### Screening crystals that contain phosphorus for a target band gap

The aim is to find, among 12 crystals that contain phosphorus, one with a band gap of 1.278 eV within 0.060 eV. Candidates are calculated one by one using PBE in Elk. Structural relaxation was carried out separately, using r2SCAN, before the properties were calculated. The mean atomic mass of each candidate is already known and is listed below.

```
candidate,structure,mean atomic mass (u)
InP,wurtzite,72.9
TiOsP,P-62m,89.7
AlP,zinc blende,29.0
InP,zinc blende,72.9
AlIn3P4,P-43m,61.9
NbP,I4_1md,61.9
PbP,P4/mmm,119.1
BP,zinc blende,20.9
SrCdPF,P4/nmm,62.5
Al4As3P,I-42m,45.5
GaP,zinc blende,50.3
B2PN,P-4m2,16.7
```

Earlier results for crystals that contain phosphorus show that those with a higher mean atomic mass mostly have a smaller band gap, and this guides the choice of the next candidate.

The calculation for Al4As3P, the first candidate, yields a band gap of 1.369 eV. Too high. The next choice is GaP, whose mean atomic mass of 50.3 u is higher, and it yields 1.602 eV. Against the rule of thumb, GaP takes the value further from the target. Clearly the mean atomic mass is not all that matters, and the search goes on. As the value exceeds the target, a crystal with a higher mean atomic mass is chosen next. This is SrCdPF, at 62.5 u, and the result is 1.254 eV. That matches the target within the tolerance, and the search stops.